Finding the share of Se replaced by S that gives CdCu2SnSe4 (I-42m) a set lattice parameter c

The task: find the share of Se replaced by S that gives CdCu2SnSe4 (I-42m) a lattice parameter c of 11.47 Å, within 0.03 Å. We calculate with r2SCAN in the unnamed code. We can run the calculation only at 0, 25, 50, 75 and 100 %.

The first run, at 75 %, gives 11.04 Å. The result lies too low. A single run cannot show the trend. We test 25 % and get 11.33 Å. A straight line through the last two runs reaches the target at about 1 %. The nearest available setting is 0 %. It gives 11.47 Å. We are within the tolerance now, and the search stops after three runs.